**Screening crystals that contain gallium for a chosen refractive index**

The question is which of 9 crystals that contain gallium has a refractive index of 2.3. A tolerance of 0.1 is allowed. Each candidate is calculated one at a time with r2SCAN in the unnamed code. From earlier calculations we have the following band gaps.

| candidate | band gap (eV) |
|---|---|
| Al5GaN6 (P31m) | 4.404 |
| AlGa2P3 (I-4m2) | 1.905 |
| Ga4AsP3 (Amm2) | 1.672 |
| Sc3GaO6 (R-3) | 4.845 |
| Al5GaSb6 (Pmm2) | 1.276 |
| LiGaMo2O8 (P-1) | 3.953 |
| Al2Ga2SnO8 (C2/m) | 3.725 |
| Li2Ga2Se3S (C2) | 2.889 |
| LuGaO3 (R-3c) | 4.650 |

We limit the rule to crystals that contain gallium. For these, earlier results show that a larger band gap mostly means a lower refractive index. The next candidate is chosen accordingly.

Al5GaN6 is calculated first. Its refractive index is 2.1. This is too low. So a crystal with a smaller band gap comes next. That is LiGaMo2O8, with a band gap of 3.953 eV. It gives 1.9. LiGaMo2O8 breaks the rule of thumb. Its result moved away from the target. The band gap does not settle the matter alone. We keep searching. As the last result was too low, the search moved to a smaller band gap and took Li2Ga2Se3S (2.889 eV), giving 2.3. This crystal fits. The search is complete after three runs.